From a pool of 9 crystals of three elements, one candidate at a time is calculated with PBE0@PBE in GPAW 26.7.0, with the goal of finding a minimum direct gap of 3.34 eV to within 0.20 eV. Prior to these calculations, all structures were relaxed using LDA. For each candidate, the mean atomic mass is available in advance and is shown below.

```
candidate  structure  mean atomic mass (u)
HfGeO4          Cmmm                  52.5
Ga2CdTe4         I-4                 108.9
In2CdTe4         I-4                 121.8
ZrHfO4          Pmmn                  55.6
Al4GaSb5        Imm2                  78.6
YTaO4           P2/c                  55.6
K2SeO         P6_3mc                  43.3
Bi2SeO2       I4/mmm                 105.8
Al2CdTe4         I-4                  96.7
```

For crystals of three elements, earlier data suggest that the minimum direct gap is mostly smaller where the mean atomic mass is higher, which is used to direct the search.

The initial calculation, for In2CdTe4, returns a minimum direct gap of 2.16 eV. Since the result lies below the target, the next candidate should have a lower mean atomic mass. The choice is Bi2SeO2 (105.8 u), giving 2.91 eV. A linear estimate based on the two latest results gives a mean atomic mass of about 96.6 u. The closest remaining crystal, Al2CdTe4 (96.7 u), yields 3.23 eV. The result agrees with 3.34 eV within the tolerance, so this crystal is the one sought.